Searching crystals that contain ruthenium for a given density

We search 13 crystals that contain ruthenium for a density of 9.55 g/cm³, within 0.30 g/cm³, calculating one candidate after another with r2SCAN in the unnamed code. Listed below is the known mean atomic mass for each of the candidates.

| candidate | structure | mean atomic mass (u) |
|---|---|---|
| NbRu | Cmmm | 97 |
| Al2CuRu | P4/mmm | 55 |
| Al2Ru | Pnma | 52 |
| RuSi | CsCl type | 65 |
| TiCuAgRu | P4mm | 80 |
| IrRu | P4/nmm | 147 |
| TaRuWMo | F-43m | 140 |
| TiAl2Ru | F-43m | 51 |
| RhRu2 | CdI2 type | 102 |
| ScRu | CsCl type | 73 |
| AlCu2Ru | P-3m1 | 64 |
| TaAl2Ru | I-4m2 | 84 |
| CoNiIrRuSi8 | Pmm2 | 53 |

The choice follows a trend seen for crystals that contain ruthenium. Earlier results show that a higher mean atomic mass mostly comes with a higher density.

The first calculation, for TiCuAgRu, gives a density of 9.12 g/cm³. Below the target, so a higher mean atomic mass is next: TaAl2Ru with 84 u. Result: 9.24 g/cm³. The result falls short, so we pick NbRu, whose mean atomic mass is higher at 97 u. We get 10.21 g/cm³. Look at the interval first. The rule and the results put the wanted mean atomic mass between 84 u and 97 u. Then look at what is still untried: none of it lands in that interval. That leaves TaAl2Ru as the closest result, at 9.24 g/cm³, after three runs.